This report covers a search among 11 crystals of space group Cm that contain antimony for a formation energy of -0.0951 eV/atom within 0.0100 eV/atom. Each candidate is calculated separately with LDA in VASP.

Earlier calculations give the following values of mean nearest-neighbour distance for the candidates.

```
candidate      mean nearest-neighbour distance (Å)
Al5GaSb3P3                                    2.43
Ni3Sn2Sb2                                     2.54
Ge2Sb2S5                                      2.54
Ge2BiSbTe5                                    2.86
GaInSb2                                       2.68
Cs2Cd2Sb2SeS5                                 2.67
AlIn5Sb5P                                     2.67
Al3Ga5Sb4As4                                  2.50
Ge2Sb2Se5                                     2.67
Ge2Sb2Te5                                     2.85
Ge2Sb2SeS4                                    2.58
```

Among crystals of space group Cm that contain antimony, a larger mean nearest-neighbour distance has mostly gone with a higher formation energy in earlier results, and the search uses this to choose the next candidate. Run 1: Ge2Sb2Te5, -0.0559 eV/atom. Since the result is above target, GaInSb2 is chosen for its smaller mean nearest-neighbour distance of 2.68 Å. It gives -0.0909 eV/atom. That matches the target of -0.0951 eV/atom, so this crystal is the one sought. The search is complete after two runs.